**Finding the share of Te replaced by S that gives MgTe (wurtzite) a target lattice parameter b**

The question is at which share of Te replaced by S the lattice parameter b of MgTe (wurtzite) reaches 7.210 Å, within 0.050 Å. I answered it with HSE06 calculations in the unnamed plane-wave code. The settings available are 0, 25, 50, 75 and 100 %. No other values can be run.

The run at 25 % is the starting point, and it yields 7.670 Å.

Too high, but a single run doesn't show the trend. A second run at 50 % gives 7.414 Å.

Fitting a straight line to the last two runs suggests 70 %. The closest setting on offer is 75 %, and the result is 7.190 Å.

That is within the tolerance, so the search stops here.